On the biaxial strain in the (0001) plane required for a given minimum direct gap of ScGaIn2O6 (R3)

The aim was a minimum direct gap of 2.424 eV for ScGaIn2O6 (R3), to within 0.010 eV, by adjusting the biaxial strain in the (0001) plane. The calculations used PBE in VASP. Runs are possible at -3, -1.5, 0, +1.5 and +3 % and at no other settings.

At +3 %, the calculation gives 2.006 eV.

An extreme setting was used first, and the value it produced is too low. The remaining options are all on one side, so the next run is at 0 %, with the result 2.279 eV.

Drawing a straight line through the two most recent points puts the target near -1.6 %, so the next run is at -1.5 %, the closest setting available, and it yields 2.381 eV.

The direction was correct but the step too short, so I went on to -3 %, which gave 2.455 eV.

The target of 2.424 eV falls between the results obtained at the neighbouring settings -3 % and -1.5 %. Neither is within the tolerance, so no setting is found. The closest result is the one for -3 %, namely 2.455 eV. A linear estimate between the two points gives about -2.4 %.